Selection among crystals that contain tantalum by density of states near the Fermi level

Target: density of states near the Fermi level = 0.95 states/eV per atom ± 0.04 states/eV per atom. Candidates: 12 crystals that contain tantalum. Method: PBE in GPAW, one candidate per run.

Values of volume per atom for the candidates, from earlier calculations:

```
candidate           volume per atom (Å³)
TaSiGe (P3_212)                     15.5
ZrTa3Si4 (Pmm2)                     16.6
TiTaSi3Ge (C2)                      14.9
HfTi2TaSi4 (Pmm2)                   15.9
ZrTa4C5 (Immm)                      11.5
HfTa2NbV2C4 (Pm)                    12.4
Ta3ZnMo3Ge (R3)                     16.2
TaAlSiC (R3m)                       13.4
Ta3WC4 (C2/m)                       11.0
LaCeTa2Te2 (P4mm)                   29.5
Ta2Au2P3Cl3 (Amm2)                  19.7
Ta5Nb (Pmmm)                        18.6
```

In earlier results for crystals that contain tantalum, the density of states near the Fermi level mostly rises with the volume per atom: a larger volume per atom goes with a higher density of states near the Fermi level. The candidates are chosen accordingly.

Run 1: Ta3WC4, 0.33 states/eV per atom. Too low. Next: Ta5Nb, with a larger volume per atom (18.6 Å³). Result: 1.17 states/eV per atom. A straight line through the last two results puts the target at a volume per atom of about 16.6 Å³. Of the crystals left, ZrTa3Si4 comes nearest, with 16.6 Å³, and gives 0.47 states/eV per atom. Search for 0.95 states/eV per atom: closed without a match. The volume per atom sought lies between 16.6 Å³ and 18.6 Å³, as inferred from the results so far and from the search rule. No remaining candidate lies in that interval. Best result: 1.17 states/eV per atom, for Ta5Nb.